We determine the share of In replaced by Ga at which the mean nearest-neighbour distance of In2O3 (R-3c) reaches 1.960 Å within 0.010 Å, using PBE calculations in SIESTA. Calculations are available only at the following settings: 0, 25, 50, 75 and 100 %.

The search starts at 75 %, giving 1.986 Å.

The value exceeds the target, and the direction of change is not yet known. A run at 100 % gives 1.961 Å.

The target of 1.960 Å is thus reached within tolerance after two runs.